Which of 8 films that contain sulfur has an electron affinity of 0.909 eV, within 0.080 eV? Candidates are calculated one by one with TPSS in VASP. The crystal structures used here had been relaxed with PBE.

Band gap of the candidates, from earlier calculations:

```
candidate	crystal structure	film	band gap (eV)
CdS(10-10)	P6_3mc	10.9 Å	1.32
Pb2TeS(110)	P4/mmm	6.3 Å	1.03
SnS2(001)	Fd-3m	13.2 Å	0.95
Li2S(111)	antifluorite	13.2 Å	3.73
Zr3Ti3S4O8(001)	–	8 Å, S at the surface	1.54
Mg5TeSe3S(100)	Imm2	4.3 Å	2.77
SiS2(110)	I-42d	13.4 Å	2.63
SnPb2S3(010)	P2_1/m	8.4 Å	1.46
```

Guide for the selection: in earlier results for films that contain sulfur, band gaps and electron affinities mostly move in opposite directions.

Run 1, SiS2(110): 4.233 eV.

The result is above target, so Li2S(111), with a larger band gap of 3.73 eV, is next. It gives 0.963 eV.

This crystal is the one the search was looking for.